At which biaxial strain in the (11-20) plane does the in-plane stress of ScAlO3 (R32) reach -2.76 GPa, within 0.60 GPa? This is answered with rigid-ion Morse calculations in LAMMPS. The calculations are limited to -1.5, -0.75, +0.75 and +1.5 %, and no other settings are possible.

A first calculation at -1.5 % gives -6.28 GPa. Current value: too low. Because more stretching needs more tensile stress, the search moves toward -0.75 %. Result: -3.05 GPa. With this, the target -2.76 GPa is met within the tolerance. The search is complete.